Selection among crystals that contain germanium by effective electron mass

Among 14 crystals that contain germanium, we seek one with an effective electron mass of 0.24 mₑ within 0.01 mₑ. The effective electron mass is calculated for one candidate at a time with LDA in CP2K.

Earlier calculations provide the band gap for every candidate, as summarised in the following table.

```
candidate	structure	band gap (eV)
GeSnO3	Amm2	1.3
GeSnS2	Pm	0.3
ScGeBiTe4	R3m	0.5
Si3Ge3N8	R3	3.6
GeO2	P6_222	3.5
SiGeSn2O8	Immm	1.7
SiGe5N8	R-3m	2.2
Ge2SnO6	C222	2.8
ZnCuAgGeS4	I-4	0.4
Ge3PbO8	C2/m	0.8
Mg3ZnSi2Ge2N8	P1	3.4
Si2Ge3SnN8	Pm	2.7
SiGeSn6O16	Pmmm	1.4
Ge2Bi2Te5	P-3m1	0.4
```

For crystals that contain germanium, prior data suggest that the band gap and the effective electron mass rise together: a larger band gap mostly coincides with a larger effective electron mass. This relation is used to guide the search. Calculation of the effective electron mass of ZnCuAgGeS4, the first candidate, gives 0.09 mₑ. With the result too low, SiGeSn2O8 is selected for its larger band gap (1.7 eV). Its calculated value is 0.24 mₑ. Its result meets the target of 0.24 mₑ, so this is the crystal that was looked for.